# Picking out one of the crystals that contain zinc by its effective electron mass

Goal: find a crystal among 9 crystals that contain zinc with an effective electron mass of 0.06 mₑ ± 0.01 mₑ. Each candidate gets its own LDA run in CP2K. The geometries used here were relaxed with r2SCAN first.

We already have the band gap for all candidates from earlier calculations:

| candidate | structure | band gap (eV) |
|---|---|---|
| Mg3Zn2CdO6 | Cm | 1.388 |
| MgZn4O5 | R-3m | 1.292 |
| Na2Zn2O3 | P4_32_12 | 1.220 |
| Zn5HgTe6 | Cm | 0.757 |
| MgZn3Te2Se2 | Pm | 0.853 |
| MgZn3CdSe5 | Imm2 | 0.961 |
| Zn2AlIn3O8 | R-3m | 1.559 |
| Zr2Zn4SiGeN8 | P1 | 2.309 |
| Zn3SiGe2C3S3 | P31c | 1.380 |

Among crystals that contain zinc, a larger band gap has mostly gone with a larger effective electron mass in earlier results, so the search uses that as a guide.

1. First candidate: Na2Zn2O3. Its effective electron mass comes out at 0.24 mₑ.
2. Too high. Going to a smaller band gap, I picked Zn5HgTe6 (0.757 eV), which gives 0.06 mₑ.

That is the one. Finished after two runs.